The question considered here is which isotropic strain gives SiC (zinc blende) a width of the top valence band of 4.76 eV, to within 0.02 eV. It is answered with r2SCAN calculations carried out in the unnamed code. The set of settings at which calculations were possible is limited to 0, +0.5, +1, +1.5, +2, +2.5 and +3 %.

Calculated at 0 %, the value is 4.81 eV.

A value that is too high at an extreme setting leaves only one direction open. Accordingly, +0.5 % was examined next, and it gave 4.76 eV. This value meets the target of 4.76 eV within the tolerance, so no further runs are required.